The aim is to establish the biaxial strain in the (111) plane for which the mean nearest-neighbour distance of CdO (rock salt) lies within 0.0010 Å of 2.3982 Å. To this end, runs at several settings were made with SevenNet-0 in SevenNet 0.13.0. The available settings are restricted to -1.5, -0.75, 0, +0.75 and +1.5 %, and no intermediate values can be computed.

The search begins at 0 %, where the value obtained is 2.3918 Å. The next run uses +1.5 % and gives 2.4035 Å. This setting was chosen because the value so far was too low, and stretching a crystal usually moves its atoms apart. A linear estimate from the last two results places the target near +0.82 %. The run is therefore made at +0.75 %, the closest setting available, and yields 2.3976 Å. This result agrees with the target of 2.3982 Å within the tolerance, and the search ends after three runs.